# Finding a crystal with a given mean nearest-neighbour distance among crystals of space group I4/mmm

We searched 11 crystals of space group I4/mmm for one with a mean nearest-neighbour distance of 2.424 Å, within 0.030 Å, computing the mean nearest-neighbour distance of each candidate in turn with PBE in VASP 6.6.1. The mean atomic mass, already known for every candidate, is listed below.

\begin{tabular}{lr}
\hline
candidate & mean atomic mass (u) \\
\hline
K2La2V3O10 & 39.3 \\
Al2Fe & 36.6 \\
Lu2Sc2As3P & 86.9 \\
VNi2 & 56.1 \\
NiPd2Si6 & 48.9 \\
Y2TeO2 & 67.5 \\
Co2CuO3 & 38.2 \\
Zr2TiO6 & 36.3 \\
HfAl3 & 64.9 \\
Cd2SiO4 & 45.3 \\
Li2BC2 & 9.7 \\
\hline
\end{tabular}

Earlier results for crystals of space group I4/mmm show that those with a higher mean atomic mass mostly have a larger mean nearest-neighbour distance, which guides the choice among these candidates.

1. For HfAl3, the first candidate, the mean nearest-neighbour distance is 2.826 Å.
2. The result exceeds the target, so the next choice was Co2CuO3, with its lower mean atomic mass of 38.2 u. It gives 2.030 Å.
3. The last two results, taken on a straight line, call for a mean atomic mass near 51.4 u, and the best match remaining, NiPd2Si6 with 48.9 u, gives 2.439 Å.

This is within the tolerance, so the crystal sought has been found after three runs.